For CoNiSi4 (P4/mmm), the strain along [100] under uniaxial stress is varied until the mean nearest-neighbour distance comes within 0.001 Å of 2.293 Å, with each setting calculated in VASP at the PBEsol level. Runs are restricted to the settings -2.4, -1.6, -0.8 and 0 %.

At 0 %, a value of 2.301 Å is obtained in the first run. The next setting is -0.8 %, since the value so far is too high and stretching a crystal usually moves its atoms apart. The run with -0.8 % returns 2.297 Å. A linear estimate places the target at about -1.60 %. Since -1.6 % is the nearest setting available, the next run is made there, with a result of 2.293 Å. With this result inside the tolerance, the search is complete after three runs.